For HfO2 (I4_1/amd), we look for the biaxial strain in the (001) plane that brings the volume per atom to 14.169 Å³, within 0.010 Å³. Each setting is calculated with MACE-MPA-0+D3(BJ), using MACE. Only the following settings can be run: -1, -0.5, 0, +0.5 and +1 %.

We start at -1 % and obtain 13.942 Å³. So far the result is too low. From physics we know that stretching a crystal usually gives it more volume. Following that, the next run is at 0 %, which gives 14.053 Å³. A straight line through the last two runs reaches the target at about +1.05 %. The nearest available setting is +1 %, which gives 14.175 Å³. The result falls within the tolerance. No further runs are needed.